Of 15 crystals of the WC type, which reaches a maximum zone-centre phonon frequency without LO shift of 308.04 cm⁻¹, within 10.00 cm⁻¹? Calculations with PBEsol in VASP answer this, one candidate at a time.

Earlier calculations give the volume per atom for each candidate, as follows.

| candidate | volume per atom (Å³) |
|---|---|
| NbP | 15.6 |
| MoSb | 19.3 |
| VC | 9.0 |
| WSi | 14.7 |
| MoP | 14.1 |
| NiAg | 13.6 |
| MoN | 9.9 |
| CuIr | 13.0 |
| LiIr | 13.1 |
| NbN | 10.6 |
| RuSi | 13.1 |
| MgBi | 26.7 |
| NbAs | 17.3 |
| VN | 8.4 |
| MgPt | 15.8 |

Earlier results for crystals of the WC type show that a larger volume per atom mostly goes with a lower maximum zone-centre phonon frequency without LO shift. This guides the choice of candidates.

Starting with LiIr gives a maximum zone-centre phonon frequency without LO shift of 453.71 cm⁻¹. This is too high, so the next candidate has a larger volume per atom: MoSb, with 19.3 Å³. It gives 256.43 cm⁻¹. Following a linear estimate, the target should lie at a volume per atom of about 17.7 Å³. No remaining crystal is closer to this than NbAs, at 17.3 Å³. Its result is 265.29 cm⁻¹. The result lies below the target, so MgPt is tried next, as its volume per atom is smaller (15.8 Å³). It gives 305.81 cm⁻¹. This meets the target within the tolerance, so the search ends here with this crystal.